What pressure puts the mean nearest-neighbour distance of PtS (P4_2/mmc) at 2.287 Å? Within 0.003 Å is good enough. We try settings one by one with r2SCAN in VASP 6.6.1. We can't pick any setting we like. We can run at 0, 4, 8 and 16 GPa, and only there.

Let's begin at 16 GPa. We get 2.261 Å.

So far the value is too low. We know that pressure usually brings the atoms closer together. So the next setting is 8 GPa. It gives 2.287 Å.

That is within the tolerance. We stop here.